Matching a lattice parameter c within crystals of space group Cm that contain arsenic

This search goes through 10 crystals of space group Cm that contain arsenic until one reaches a lattice parameter c of 7.67 Å within 0.03 Å. Calculations use vdW-DF-C09 in SIESTA 5.4.2, one candidate at a time. For all candidates, the mean atomic mass is known in advance:

| candidate | mean atomic mass (u) |
|---|---|
| SbAsTe2S | 97 |
| GaInBiAs | 117 |
| AlIn3As2P2 | 73 |
| AlB3As2P2 | 34 |
| AlGaIn2Sb3As | 96 |
| BaMnAsCl | 76 |
| Ga7InAs3P5 | 61 |
| Al7InAs3P5 | 43 |
| AlGa3As2P2 | 56 |
| GaInAsP | 73 |

Among crystals of space group Cm that contain arsenic, a higher mean atomic mass has mostly gone with a larger lattice parameter c in earlier results. The search uses this to pick candidates. Starting with SbAsTe2S, we obtain a lattice parameter c of 7.42 Å. That is too low, so a crystal with a higher mean atomic mass comes next: GaInBiAs, with a mean atomic mass of 117 u. It gives 7.69 Å. The search therefore ends here, with this crystal as the one sought.